## Search for a specified band gap in crystals that contain aluminium

The aim is to find, among 11 crystals that contain aluminium, one whose band gap equals 0.75 eV within 0.09 eV. Candidates are calculated one at a time with RPBE, using Quantum ESPRESSO 7.5. Prior to these calculations, the structures were relaxed with PBE.

The candidates and their known mean atomic mass are as follows.

| candidate | structure | mean atomic mass (u) |
|---|---|---|
| Ta3AlCo8 | C2/m | 86.8 |
| Al2Cu | CdI2 type | 39.2 |
| Al5GaN6 | R32 | 24.1 |
| ScAlBi2O6 | P4/mmm | 58.6 |
| Al4AsP3 | P-43m | 34.5 |
| Nb3AlCo8 | C2/m | 64.8 |
| AlIn2N3 | I-4m2 | 49.8 |
| Sc3Al2N5 | C2/m | 25.9 |
| Al13CdCo2 | Amm2 | 36.3 |
| VAlSn2O8 | I-4 | 36.9 |
| SrTiAl2O6 | Imm2 | 28.5 |

For crystals that contain aluminium, earlier results indicate that the band gap is mostly smaller where the mean atomic mass is higher. This trend guides the search. We start with Al2Cu, which gives 0.00 eV. This is below the target, so a crystal with a lower mean atomic mass is next: Sc3Al2N5, with 25.9 u. It gives 0.75 eV. This crystal meets the target, and no further candidates are examined.